**Uniaxial stress of BaSrTi2O6 (P4/mmm) as a function of strain along [001] under uniaxial stress**

We seek the strain along [001] under uniaxial stress at which BaSrTi2O6 (P4/mmm) has a uniaxial stress of -3.203 GPa, to within 0.300 GPa. The uniaxial stress is calculated with r2SCAN+D3(BJ) using the unnamed plane-wave code. Consider only -1, -0.5, +0.5 and +1 %, since runs at any other setting are not possible here.

We begin at +1 % and obtain 2.729 GPa. With the value too high, the next setting is chosen on the side indicated by the fact that more stretching needs more tensile stress. This is -0.5 %, and the result is -1.467 GPa. Drawing a straight line through the last two results puts the target near -1.12 %. The closest setting available is -1 %. It gives -3.006 GPa. The tolerance is satisfied, and the search is complete.